### Matching a set shear modulus within crystals that contain tin

The target is a shear modulus of 47.4 GPa, with a tolerance of 3.0 GPa, among 17 crystals that contain tin. Each candidate is calculated in turn with SevenNet-l3i5 in SevenNet.

The table below lists the mean nearest-neighbour distance of each candidate, taken from earlier calculations.

| candidate | structure | mean nearest-neighbour distance (Å) |
|---|---|---|
| Zn2CdSnO4 | P1 | 2.05 |
| V2SnC | P6_3/mmc | 2.27 |
| BaSrTiSnO6 | P4/mmm | 2.17 |
| BaSn2PbO6 | P4/mmm | 2.25 |
| Ge9Sn2C | Cm | 2.35 |
| Si3Sn5 | P-43m | 2.66 |
| CoNiAu2Sn4 | C2/m | 2.64 |
| HfSi4Ge6Sn | C222 | 2.46 |
| Mg2GeSnO6 | Cm | 1.89 |
| Cu5PdSn2 | Pmm2 | 2.66 |
| Ba3ZrSnPbO9 | Amm2 | 2.28 |
| TiGe2SnO6 | P4/mmm | 2.12 |
| SiSn2Pb | R3m | 2.71 |
| GaAuPdSn | P3m1 | 2.70 |
| TiSnPb2O6 | Pmm2 | 2.07 |
| SiSn3 | P-4m2 | 2.69 |
| CuAuSnBi | P3m1 | 2.74 |

Within crystals that contain tin, earlier results point to a lower shear modulus for those with a larger mean nearest-neighbour distance, in most cases. This serves as a guide in the search.

The first candidate is SiSn3, and its shear modulus comes out as 15.4 GPa. Too low. The search turns to Ge9Sn2C, whose mean nearest-neighbour distance of 2.35 Å is smaller, and finds 21.1 GPa. The result falls short of the target. Moving to a smaller mean nearest-neighbour distance, the next candidate is TiSnPb2O6 (2.07 Å), which gives 25.1 GPa. That is too low, so a crystal with a smaller mean nearest-neighbour distance comes next: Mg2GeSnO6, with 1.89 Å. It gives 46.5 GPa. This is the crystal that was looked for, so the search ends here.